We searched 11 crystals that contain copper for a volume per atom of 15.0 Å³ within 0.4 Å³, running SevenNet-0+D3(BJ) in SevenNet 0.13.0 on one candidate at a time.

For guidance, the mean atomic mass was already available for every candidate, as listed.

```
candidate       structure  mean atomic mass (u)
CuBr          zinc blende                    72
Rb2Ti2Cu2PN3         Fmm2                    47
V4Cu2O11             C2/m                    30
ZrCuWO6            P4_2nm                    48
ScInCu2O4            C2/m                    44
LaCuO2               R-3m                    59
CuAgI2              P-4m2                   106
CuBSeS                P-4                    46
ZrCuMoO6           P4_2nm                    39
Cu2S                Pn-3m                    53
BaSrCuO3             Imm2                    56
```

For crystals that contain copper, a higher mean atomic mass had mostly come with a larger volume per atom in earlier results, so the search followed that trend. For the first candidate, V4Cu2O11, the volume per atom came out as 11.2 Å³. This was too low, so the next candidate had a higher mean atomic mass: ScInCu2O4, at 44 u. It gave 13.4 Å³. A straight line through the last two results put the target at a mean atomic mass of about 54 u. Of those left, Cu2S came nearest, at 53 u, and gave 19.2 Å³. The linear estimate pointed to a mean atomic mass of about 46 u. Among the remaining candidates, CuBSeS was nearest with 46 u, and it gave 15.1 Å³. With this result the crystal was identified, and the search was complete.